Which of 13 crystals of space group P3m1 comes to an effective hole mass of 0.253 mₑ, within 0.030 mₑ, was determined through successive GLLB-SC calculations in GPAW, one candidate per run. The atomic positions and cell shapes had been optimized beforehand with PBE.

Earlier calculations give the minimum direct gap for each candidate, as shown below.

| candidate | minimum direct gap (eV) |
|---|---|
| Al5GaN6 | 5.2 |
| Sr3SiSe | 1.8 |
| ZrSi5C6 | 1.6 |
| MgHg2SeS2 | 0.8 |
| Pb8Te3Se4S | 1.8 |
| Al4InBN6 | 2.4 |
| ZnCd3Se4 | 1.4 |
| HfSi5C6 | 2.3 |
| AlB2P3 | 2.0 |
| Zn2CdHg3S6 | 0.9 |
| ZnCdHgTe3 | 0.4 |
| TiSi5C6 | 2.1 |
| YAl4BN6 | 4.3 |

Earlier results for crystals of space group P3m1 show that those with a larger minimum direct gap mostly have a larger effective hole mass, and this trend guided the choice.

The initial candidate, ZnCdHgTe3, has a calculated effective hole mass of 0.077 mₑ.

The value being too low, the search turns to ZnCd3Se4, which has a larger minimum direct gap (1.4 eV). Its calculated value is 0.272 mₑ.

Its result meets the target of 0.253 mₑ within the tolerance, which identifies it as the crystal sought.